### On the biaxial strain in the (001) plane required for a prescribed density of LuNi2B2C (I4/mmm)

For LuNi2B2C (I4/mmm), the biaxial strain in the (001) plane is sought at which the density comes to 8.53 g/cm³, with a tolerance of 0.02 g/cm³. The runs are PBEsol calculations performed in VASP. Only the settings -1.5, 0, +1.5 and +3 % are accessible to the calculations.

The first run, at 0 %, gives 8.78 g/cm³.

The current value is too high. It is known that stretching a crystal usually lowers its density. The search therefore moves to +1.5 %, which yields 8.65 g/cm³.

From a linear estimate based on the last two runs, the target lies at about +2.9 %. The next run is therefore made at +3 %, the nearest available setting, and gives 8.54 g/cm³.

The result is within the tolerance, so the search is complete after three runs.